### Worked exercise: setting the transverse strain of Zr6CN5 (C2/m) through the strain along [010] under uniaxial stress

The exercise asked at which strain along [010] under uniaxial stress the transverse strain of Zr6CN5 (C2/m) reached 0.335 %, within 0.060 %. Calculations with SevenNet-0 in SevenNet 0.13.0 were used to answer it. Calculations were limited to the settings -2, -1, +1 and +2 %.

We began at +2 % and obtained −0.630 %.

Given a value that was too low, and given that a crystal that is stretched in one direction usually shrinks across it, the search moved to −1 %. The calculation returned 0.321 %. This was within the tolerance of the target, and the search ended after two runs.